The question for HfC (rock salt) is at which strain along [001] under uniaxial stress its transverse strain reaches 0.176 %, within 0.030 %. I am answering it with PBE calculations in VASP. I have set up calculations at -2, -1, +1 and +2 % only. Settings between these values are not possible.

I started at +2 %, which gives −0.324 %.

The value so far was too low. Since a crystal that is stretched in one direction usually shrinks across it, I moved to −1 %, on the side this points to, and obtained 0.173 %. Since this is within the tolerance, no further runs were needed.